The aim was a density of 9.364 g/cm³ for Cu (fcc), within 0.030 g/cm³, by varying the pressure. Calculations used PBEsol in GPAW. Only 0, 2.5, 5, 7.5 and 10 GPa are available as settings for the runs.

At 0 GPa, the result is 9.223 g/cm³.

The current result is too low. Because pressure raises the density, the search moved to 2.5 GPa, which gave 9.359 g/cm³.

This lies within the tolerance, which ends the search after two runs.